## Finding the right pressure for the mean nearest-neighbour distance of TaPtGe (P4/nmm)

To find the pressure at which TaPtGe (P4/nmm) has a mean nearest-neighbour distance of 2.580 Å (within 0.002 Å), I did a series of r2SCAN runs with VASP. The set-up only allows runs at 0, 2, 4 and 6 GPa, so I can't check any intermediate values.

A first calculation at 0 GPa came out at 2.616 Å. So far the value had come out too high. As pressure usually brings the atoms closer together, the sensible next step was 4 GPa, and that run gave 2.591 Å. Going by a straight line through the two most recent runs, the target should lie near 5.8 GPa. I used the nearest available setting, 6 GPa, which gave 2.580 Å. That falls within the tolerance, so no further runs were needed.

Below is a summary of each run mentioned above, kept in the order I ran them.

| pressure (GPa) | mean nearest-neighbour distance (Å) |
|---|---|
| 0 | 2.616 |
| 4 | 2.591 |
| 6 | 2.580 |